My goal was a density of 11.836 g/cm³ for MnNi2Pt (Pmmm), within 0.004 g/cm³, by adjusting the strain along [001] under uniaxial stress. I did the calculations in Quantum ESPRESSO at the PBE level. Of all the settings, only -1, -0.5, 0, +0.5 and +1 % are open to me for runs.

My first run, at 0 %, gave 11.855 g/cm³.

The last result was too high, and since stretching a crystal usually lowers its density, +1 % was the sensible next setting. That run gave 11.817 g/cm³.

Following a straight line through the last two results, I expected the target near +0.50 %. So I tried +0.5 %, the nearest setting, and got 11.835 g/cm³.

That falls within the tolerance, so I did not need further runs. It took three runs in all.